### The pressure at which YInN2 (R-3m) reaches a target density

We determine the pressure for which the density of YInN2 (R-3m) equals 6.96 g/cm³ within 0.01 g/cm³, and we do so by running PBE calculations in CP2K. We can only run the calculations at 0, 1.5, 3 and 4.5 GPa.

The first run, at 0 GPa, gives 6.87 g/cm³. So far the result is too low. We know that pressure raises the density. This points to 1.5 GPa, which yields 6.94 g/cm³.

Since the last step brings us closer without reaching the target, we go on to 3 GPa, which gives 7.00 g/cm³. The target of 6.96 g/cm³ lies between the results for 1.5 GPa and 3 GPa, two neighbouring settings, but neither result falls within the tolerance. The closest is 1.5 GPa, with 6.94 g/cm³. A straight line between the two results reaches the target at about 2.0 GPa.